**Searching crystals that contain nitrogen for a wanted band gap**

The task is to find, among 10 crystals that contain nitrogen, a crystal whose band gap is 2.0 eV within 0.1 eV. The calculations use WC in Elk. They are done one candidate at a time. The crystal structures were relaxed beforehand with PBE.

We already know the mean atomic mass of every candidate. It is listed below:

| candidate | structure | mean atomic mass (u) |
|---|---|---|
| Ti2N | I4_1/amd | 37 |
| GaAl3N4 | P-43m | 26 |
| HfMoN2 | P-6m2 | 76 |
| ScAlN2 | P3m1 | 25 |
| CrN | WC type | 33 |
| Sc2InN3 | P-3m1 | 41 |
| Hf2RuN3 | I4/mmm | 83 |
| ScGaN2 | P3m1 | 36 |
| YScInN3 | P3m1 | 48 |
| InN | rock salt | 64 |

For crystals that contain nitrogen, mean atomic mass and band gap tend to move in opposite directions. A higher mean atomic mass mostly means a smaller band gap. This trend steers the search. We calculate Hf2RuN3 first. Its band gap is 0.0 eV. The result is too low. YScInN3 has a lower mean atomic mass, namely 48 u. It comes out at 1.1 eV. The last result is too low. So the next candidate has a lower mean atomic mass: ScGaN2, at 36 u. It gives 2.0 eV. This is the crystal we wanted. No further candidates are needed.